Calculations with Quantum ESPRESSO 7.5 at the PBE level are applied to 16 crystals that contain gallium, one at a time, to find a crystal whose effective electron mass is 0.496 mₑ within 0.030 mₑ. The minimum direct gap of each candidate is known from earlier calculations and is listed in the following table.

\begin{tabular}{lrr}
\hline
candidate & structure & minimum direct gap (eV) \\
\hline
Ga8As7P & Pm & 0.3 \\
YAlGa4N6 & P3m1 & 1.8 \\
ScAlGaN3 & Imm2 & 2.1 \\
Al2GaIn3Cu6O12 & P-31m & 0.6 \\
GaIn3P4 & P-43m & 0.6 \\
Li3GaMo2As2O14 & P-1 & 2.9 \\
Ga3PO7 & R3m & 3.1 \\
Lu2GaInO6 & P-6m2 & 2.5 \\
GaBiO3 & cubic perovskite & 1.9 \\
Sc3AlGaN5 & R3m & 1.6 \\
ScGa3In4N8 & Pm & 0.5 \\
BaGaCuF6 & P312 & 0.6 \\
LiGaF4 & P-43m & 5.6 \\
GaB2P3 & I-4m2 & 0.5 \\
Y2GaN3 & P3m1 & 0.9 \\
LiGaC & P6\_3/mmc & 1.5 \\
\hline
\end{tabular}

Since earlier results for crystals that contain gallium show that those with a larger minimum direct gap mostly have a larger effective electron mass, the minimum direct gap of each candidate offered a guide to where its effective electron mass would lie.

Beginning with Sc3AlGaN5, one obtains an effective electron mass of 0.404 mₑ. Too low a result leads next to YAlGa4N6, whose minimum direct gap of 1.8 eV is larger, and the calculation gives 0.190 mₑ. Against expectation, YAlGa4N6 takes the search further from the target, showing that the minimum direct gap does not account for everything. As the result falls short of the target, the search turns to a crystal with a larger minimum direct gap, namely Li3GaMo2As2O14 (2.9 eV), and obtains 2.570 mₑ. On a linear estimate from the two latest results, the target corresponds to a minimum direct gap of roughly 1.9 eV, so GaBiO3 (1.9 eV), the closest of those left, is calculated next and yields 0.205 mₑ. Joining the last two results by a straight line suggests a minimum direct gap near 2.0 eV. The nearest remaining candidate is ScAlGaN3, with 2.1 eV, for which the result is 0.510 mₑ. The crystal thus satisfies the requirement, and the search concluded after five runs.